For Ba4AlSn3 (Pmm2), the aim is a volume per atom of 40.2 Å³ within 0.1 Å³. The biaxial strain in the (001) plane is varied, and each setting is calculated with PBE in VASP. Only the settings 0, +1.2, +2.4 and +3.6 % were available for the runs.

At 0 %, the starting point, the result is 39.8 Å³.

With the value too low, the choice of the next setting follows from the fact that stretching a crystal usually gives it more volume. Accordingly, +1.2 % is tried next, and it yields 40.4 Å³. No available setting meets the tolerance. The neighbouring settings 0 % and +1.2 % give results on either side of the target of 40.2 Å³, but neither is close enough. The closer of the two is +1.2 %, at 40.4 Å³. A straight line between the two results reaches the target at about +0.8 %.